Target: a volume per atom of 19.90 Å³ for Zr2In3Au3 (P-4m2), within 0.02 Å³, to be reached by adjusting the share of Zr replaced by Hf. Runs use r2SCAN in the unnamed code. Runs are possible only at 0, 25, 50, 75 and 100 %.

The first run, at 0 %, gives 20.07 Å³. Since the first run was at the end of the range and already came out too high, the search can move in one direction only. 50 % gives 19.91 Å³. Target reached within the tolerance after two runs, so no further runs are needed.